## Sb (bcc): determination of the share of Sb replaced by Bi that yields a target density

For Sb (bcc), the share of Sb replaced by Bi is varied until the density comes within 0.20 g/cm³ of 9.76 g/cm³, with each setting calculated in VASP at the PBEsol level. The available settings are limited to 0, 25, 50, 75 and 100 %, and no runs are possible at other values.

The initial setting is 100 %, for which the calculation gives 11.56 g/cm³. Because the first run was placed at the end of the available range and its value was too high, the search is restricted to the settings on one side. The next run uses 75 %, and 10.70 g/cm³ is obtained. A linear estimate places the target at about 48 %. Since 50 % is the nearest setting available, the next run is made there, with a result of 9.77 g/cm³. With this result inside the tolerance, the search is complete after three runs.